Which of 10 crystals of three elements has a band gap of 2.21 eV, to within 0.30 eV? The band gap is obtained candidate by candidate from G0W0@PBE calculations in VASP 6.6.1. The calculations start from structures that had already been relaxed with PBE. The table below lists the candidates together with their known mean atomic mass.

\begin{tabular}{lrr}
\hline
candidate & structure & mean atomic mass (u) \\
\hline
Na3LiF4 & Pm-3m & 18.99 \\
K2HfCl6 & Fm-3m & 52.15 \\
AlAuO2 & P6\_3/mmc & 63.99 \\
CaClF & P4/nmm & 31.51 \\
Ga5InN6 & P2/m & 45.62 \\
MgZn3O4 & Pmm2 & 35.56 \\
Mg3ZnO4 & Pmmm & 25.29 \\
ScAl3O6 & P-3m1 & 22.19 \\
NaLiC2 & Imm2 & 13.49 \\
HfSi3O8 & P2/m & 32.56 \\
\hline
\end{tabular}

Earlier results for crystals of three elements show that those with a higher mean atomic mass mostly have a smaller band gap. This trend guides the choice of candidates. The initial calculation, for HfSi3O8, yields 3.86 eV. The value lies above the target. The search therefore moves to Ga5InN6, with a higher mean atomic mass of 45.62 u, and obtains 1.14 eV. By a linear estimate, the target corresponds to a mean atomic mass of about 40.48 u. MgZn3O4, whose mean atomic mass of 35.56 u is nearest among the remaining candidates, yields 2.29 eV. MgZn3O4 meets the target with 2.29 eV, after three runs.